Which of 11 crystals of space group R-3m has a minimum direct gap of 1.0 eV, to within 0.1 eV? Each candidate is calculated in turn with revPBE in GPAW 26.7.0.

Each candidate's volume per atom is already known from earlier work and is given in the table below.

| candidate | volume per atom (Å³) |
|---|---|
| NaCoO2 | 9.95 |
| YAlN2 | 11.73 |
| Pb2TeSe | 33.33 |
| ScAlN2 | 10.13 |
| GaInN2 | 11.52 |
| ScCuF4 | 12.79 |
| MgZnO2 | 10.11 |
| ScInN2 | 12.38 |
| InCuO2 | 14.55 |
| InAlN2 | 10.86 |
| ScAuF4 | 14.61 |

Candidates are picked using a trend seen in earlier results for crystals of space group R-3m, where a larger volume per atom mostly goes with a smaller minimum direct gap.

1. The first candidate is InAlN2, with a minimum direct gap of 2.0 eV.
2. This is too high, so a crystal with a larger volume per atom is tried next: ScAuF4, whose volume per atom is 14.61 Å³. It gives 0.9 eV.

That matches the target of 1.0 eV, and the search stops after two runs.